At which pressure the mean nearest-neighbour distance of Cu3Au (Cu3Au type) comes to 2.624 Å, within 0.003 Å, is settled here by calculations with EAM in LAMMPS. Only the settings 0, 4, 8, 12 and 16 GPa were available for the runs.

First, 0 GPa is tried, giving 2.641 Å. It is known that pressure usually brings the atoms closer together. With the present value too high, the next run therefore uses 8 GPa, which yields 2.612 Å. The last two runs, joined by a straight line, place the target at about 4.7 GPa. At 4 GPa, the nearest setting to that, the result is 2.625 Å. With 2.625 Å at 4 GPa, the target of 2.624 Å is met, after three runs in total.